## Finding a crystal with a specified band gap among crystals that contain aluminium

We screen 11 crystals that contain aluminium for a band gap of 3.93 eV, with a tolerance of 0.10 eV. Each calculation uses PBE in GPAW 26.7.0 and treats a single candidate. The crystal structures were relaxed beforehand with LDA. The mean atomic mass is already known for every candidate, as listed below.

| candidate | mean atomic mass (u) |
|---|---|
| Mg2Sc2AlGaO8 (Pm) | 26 |
| ScAlBi2O6 (R3) | 59 |
| Ta6AlSiB4 (C2/m) | 99 |
| AlInBiP (Pm) | 95 |
| Al2GaInS6 (Cm) | 43 |
| AlGa3PN3 (P3m1) | 39 |
| AlInAsP (Pm) | 62 |
| AlInSbN (R3m) | 69 |
| AlInSbP (Pm) | 74 |
| Al2Ga3P5 (Cm) | 42 |
| Al7CoCu4Ir4 (Cmm2) | 79 |

Previous results on crystals that contain aluminium indicate that the band gap is mostly smaller where the mean atomic mass is higher. The search relies on this trend.

The first candidate is AlInSbP. Its band gap comes out as 0.24 eV. Since the value is below the target, we try Mg2Sc2AlGaO8, with a lower mean atomic mass of 26 u. This gives 3.94 eV. This crystal is therefore the one sought, and the search ends.